### Finding the biaxial strain in the (001) plane that gives Sr2LaNbO6 (Pmm2) the wanted strain normal to the plane

For Sr2LaNbO6 (Pmm2), I look for the biaxial strain in the (001) plane that brings the strain normal to the plane to 1.78 %, with a tolerance of 0.40 %. Each run is a PBEsol calculation in the unnamed plane-wave code. I can only run the calculation at the following settings: -3, -1.5, +1.5 and +3 %.

The first run, at -3 %, gives 3.45 %. My result is too high at this point. Since a crystal that is stretched in a plane usually gets thinner across it, the next setting should be +1.5 %. It gives -2.09 %. Fitting a straight line through the two latest runs, I estimate -1.6 %. At -1.5 %, the closest setting available, the value is 1.83 %. This result lies within the tolerance of the target value, so no further run is needed.